**Locating a target volume per atom within crystals of two elements**

Among 14 crystals of two elements, a crystal with a volume per atom of 14.37 Å³ (tolerance 0.80 Å³) is sought. Each candidate is calculated separately with PBE in VASP 6.6.1.

For guidance, the previously known mean atomic mass of each candidate is listed.

\begin{tabular}{lrr}
\hline
candidate & structure & mean atomic mass (u) \\
\hline
Nb3As2 & R-3m & 85.71 \\
Ta2Ru & antifluorite & 154.32 \\
Li7B & Im-3m & 7.42 \\
Ge3S & Im-3m & 62.49 \\
BiN & WC type & 111.49 \\
SiC & Cmc2\_1 & 20.05 \\
As2S & I4/mcm & 60.63 \\
MgTe & wurtzite & 75.95 \\
HoSe & rock salt & 121.95 \\
Si2P & P-6m2 & 29.05 \\
AlRh2 & fluorite & 77.60 \\
ScAl & rock salt & 35.97 \\
As3I & P4/mmm & 87.92 \\
CdTe & Cm & 120.00 \\
\hline
\end{tabular}

The choice is guided by earlier results for crystals of two elements: in these, the volume per atom is mostly larger where the mean atomic mass is higher.

Starting with SiC, the calculation yields a volume per atom of 10.49 Å³. Since the value falls short of the target, the search moves to a higher mean atomic mass. ScAl, at 35.97 u, gives 22.69 Å³. Assuming a linear relation between the last two points gives 25.11 u. The remaining candidate closest to this in mean atomic mass is Si2P (29.05 u). Its value is 14.50 Å³. The result agrees with the target of 14.37 Å³ within the tolerance. This crystal is therefore the one sought, found after three runs.